The question is at which biaxial strain in its plane the minimum direct gap of Ga2Te2ICl (single layer) reaches 2.01 eV, within 0.01 eV. I approached it with rSCAN calculations in GPAW. The crystal structures had been relaxed with PBEsol before these calculations. Calculations can only be run at the following settings: 0, +0.75, +1.5 and +3 %.

At 0 %, the calculation gives 2.23 eV. Since the starting point was an extreme setting and the result was too high, the search can only move in one direction. The next candidate is +1.5 %, and it yields 2.13 eV. Drawing a straight line through the two most recent points puts the target near +3.30 %, so the next run is at +3 %, the closest setting available, and it yields 2.01 eV. That is close enough to the target of 2.01 eV, and the search concludes after three runs.